**Which of the crystals of space group I-4 has the wanted minimum direct gap?**

Which of 12 crystals of space group I-4 has a minimum direct gap of 1.89 eV, within 0.10 eV? We calculate the minimum direct gap for one candidate at a time with PBE in VASP.

The following table summarises what earlier calculations tell us about the volume per atom of each candidate.

<table>
<tr><th>candidate</th><th>volume per atom (Å³)</th></tr>
<tr><td>In2HgSe4</td><td>30.5</td></tr>
<tr><td>CsLiTeO4</td><td>21.4</td></tr>
<tr><td>Ti2VAlO8</td><td>9.6</td></tr>
<tr><td>ZrHfGeSnO8</td><td>11.2</td></tr>
<tr><td>LiLaZrHfO6</td><td>13.4</td></tr>
<tr><td>Ga2CdSe4</td><td>27.0</td></tr>
<tr><td>YMg4NbO8</td><td>14.5</td></tr>
<tr><td>LiYZrHfO6</td><td>13.0</td></tr>
<tr><td>GaPSe4</td><td>27.9</td></tr>
<tr><td>LiScZrHfO6</td><td>12.6</td></tr>
<tr><td>ScTaSi2O8</td><td>9.6</td></tr>
<tr><td>Ga2CdTe4</td><td>33.7</td></tr>
</table>

Previous results for crystals of space group I-4 point to a simple trend, in which those with a larger volume per atom mostly have a smaller minimum direct gap. The choice of candidates follows this trend.

Starting with LiYZrHfO6, we get 3.96 eV. The value is too high. GaPSe4 has a larger volume per atom, namely 27.9 Å³, so it comes next, giving 1.84 eV. With this result inside the tolerance, the search has found its crystal after two runs.